To find where the lattice parameter a of ZnSiN2 (R-3m) comes to 2.8869 Å, within 0.0060 Å, we vary the share of Si replaced by Ge and calculate each setting with LDA in CP2K. We can compute the crystal only at 0, 33.3, 66.7 and 100 %.

Starting at 100 %, we get 2.9269 Å.
The search starts at an extreme setting, and the value there is too high. That leaves only one direction to go. Setting 33.3 % comes next and yields 2.8434 Å.
Drawing a straight line through the two latest points puts the target near 68 %. At 66.7 %, the nearest setting we can use, the value is 2.8867 Å.
That is within the tolerance, so the search stops here.